Calculations with PET-OMAD-S in UPET 0.3.1 are used to find a suitable biaxial strain in the (001) plane for YScIn2N4 (Pm). The target is a volume per atom of 12.52 Å³. The tolerance is 0.05 Å³. Runs are possible only at the following settings: -1.5, 0, +1.5 and +3 %.

The starting setting is −1.5 %. The calculated value there is 12.38 Å³.

The current value is too low. It is known that stretching a crystal usually gives it more volume. The search therefore moves to 0 %, which gives 12.64 Å³. The results for the neighbouring settings −1.5 % and 0 % enclose the target of 12.52 Å³. Both lie outside the tolerance. The workflow reports 0 % as the closest, with 12.64 Å³. A straight line through the two results crosses the target at about −0.7 %.